The biaxial strain in the (0001) plane at which the volume per atom of WMoSeS3 (P3m1) reaches 17.511 Å³, within 0.070 Å³, is sought. It is determined by calculations with PBE+D3(BJ) in the unnamed code. Calculations are available only at the settings -4.5, -3, -1.5 and 0 %.

The search is begun at -4.5 %, where 16.621 Å³ is found.

The current value being too low, the next setting is taken on the side indicated by the fact that stretching a crystal usually gives it more volume. At -1.5 %, 17.486 Å³ is found. Agreement with the target within the tolerance is reached, and the search is closed, two runs having been made.